Adjusting strain along [001] under uniaxial stress to obtain a given density for GeSnO4 (Cmmm)

This section determines the strain along [001] under uniaxial stress at which GeSnO4 (Cmmm) attains a density of 6.612 g/cm³, within 0.005 g/cm³, using rigid-ion Morse calculations carried out in LAMMPS 22 Jul 2025. Calculations are available at 0, +1, +2 and +3 % and at no other settings.

The first run, at 0 %, gives 6.644 g/cm³. The value so far is too high. Since stretching a crystal usually lowers its density, the next setting is +1 %, which gives 6.613 g/cm³. Here the result agrees with the target of 6.612 g/cm³ to within the tolerance, and the search closes after two runs.